What strain along [100] under uniaxial stress gives RuB2 (Pmmn) the volume per atom we are after

You wanted to know what strain along [100] under uniaxial stress brings the volume per atom of RuB2 (Pmmn) to 8.917 Å³, give or take 0.006 Å³. I ran PET-MAD-S 1.6 calculations in UPET 0.3.1 to find out. I should mention that I'm limited to -2.4, -1.6, -0.8 and 0 %, and runs at any other setting aren't possible.

At 0 %, the starting point, the result was 8.954 Å³. Because stretching a crystal usually gives it more volume, a value that is too high tells you which side of the range to search. I therefore went to −1.6 % and got 8.871 Å³.

Fitting a straight line to the last two runs points to about −0.71 %. The run at −0.8 %, as close to that as the settings allow, gave 8.914 Å³. That falls within the tolerance, so no further runs were needed.